### Finding the share of Sn replaced by Ge that gives Si3Sn (Fmm2) a chosen Young's modulus

We want to know at which share of Sn replaced by Ge the Young's modulus of Si3Sn (Fmm2) comes to 85.0 GPa, allowing a deviation of 1.0 GPa. Calculations with PET-MAD-S 1.6 in UPET give the answer. The runs can only be made at the following settings: 0, 33.3, 66.7 and 100 %.

At 66.7 %, the first run gives a value of 100.1 GPa. That is too high. To find out which way to move, a second run at 0 % is needed. It gives 85.5 GPa. That is close enough to 85.0 GPa, and no further runs are needed.